At what biaxial strain in the (0001) plane does TiNbW2S8 (P3m1) reach a density of 6.119 g/cm³, to within 0.020 g/cm³? I run PBE+D3(BJ) calculations in VASP to answer that. I can run the calculations at -2, -1, 0, +1 and +2 % and at no other settings.

The first run, at 0 %, gives 5.922 g/cm³. So far the value comes out too low. I choose -1 % next because stretching a crystal usually lowers its density, and it gives 6.022 g/cm³. Drawing a straight line through the last two results, I expect the target near -2.0 %. I run the nearest available setting, -2 %, and get 6.124 g/cm³. That is within the tolerance, and the search stops here.